For Ni3C (R-3c), the share of Ni replaced by Pd is varied until the mean nearest-neighbour distance reaches 1.8807 Å within 0.0080 Å, with each run calculated by PET-OMat-S in UPET. The choice is limited to 0, 16.7, 50, 83.3 and 100 %, because runs were possible only at these settings.

The first run, at 100 %, gives 2.0694 Å. With the first run at the limit of the range and its value too high, only the settings on the far side were left to try. 83.3 % came next and gave 2.0008 Å. From a straight line through the last two runs, the target should be reached near 54 %. The run at 50 %, the nearest available setting, gives 1.9534 Å. The last step went the right way but not far enough, so the next run is at 0 %, further on. It gives 1.8809 Å. This result, 1.8809 Å at 0 %, lies close enough to 1.8807 Å, and the search stops here.